Which of 14 crystals that contain zinc has a volume per atom of 47.6 Å³, within 0.7 Å³? The volume per atom is calculated with PBEsol in VASP 6.6.1, one candidate at a time. The table below gives the known mean atomic mass of each candidate.

```
candidate      structure  mean atomic mass (u)
Zn2CrFe           P4/mmm                 59.65
Mg3ZnGe4Te12          Pm                 98.00
ZnCoSi2As2           R3m                 55.05
Nb2ZnCdO7             C2                 43.24
LaZn2             P6/mmm                 89.89
MgZn3CdO5             Cm                 41.28
Cs6ZnSnTe6            Cm                124.80
ZnSiP2               R3m                 38.85
MnZnNiRh            Pmmm                 70.48
ZnInPTe              R3m                 84.69
ZnCu              P4/mmm                 64.46
ZnCoCu4Pb2Se8       Amm2                 89.04
CaMg2ZnCd2Se6         Cm                 71.06
Zn4CuO5              R3m                 40.51
```

Earlier results for crystals that contain zinc show that those with a higher mean atomic mass mostly have a larger volume per atom. This guides the choice of the next candidate.

The first candidate is ZnCoSi2As2, and its volume per atom comes out as 16.0 Å³.

The result is too low. Turning to a higher mean atomic mass, the next candidate is Mg3ZnGe4Te12 (98.00 u), which gives 28.8 Å³.

This is too low, so a crystal with a higher mean atomic mass is next: Cs6ZnSnTe6, whose mean atomic mass is 124.80 u. It gives 47.4 Å³.

The search ends here, as this crystal is the one that was looked for.